## The band gap of WMoSeS3 (P3m1) as a function of biaxial strain in the (0001) plane

The task is to find the biaxial strain in the (0001) plane that brings the band gap of WMoSeS3 (P3m1) to 0.81 eV within 0.01 eV. To this end, calculations were performed with LDA in Elk. The geometries were not relaxed in the present calculations. They had been relaxed earlier with PBE+D3(BJ). Runs are possible at -4.5, -3, -1.5 and 0 % and at no other settings.

The initial run was made at 0 % and produced 0.67 eV. The starting setting was the most extreme one available. Its value fell short of the target. Settings on the far side do not exist, so the search moved the other way. With -1.5 %, the value is 0.70 eV.

The last step went in the right direction but not far enough, so the next run was made further on, at -4.5 %. It gave 0.81 eV. This value agrees with the target of 0.81 eV within the tolerance, and the search ends here.

All of the runs discussed in this section are collected below in chronological order.

```
strain (%)  band gap (eV)
0                    0.67
-1.5                 0.70
-4.5                 0.81
```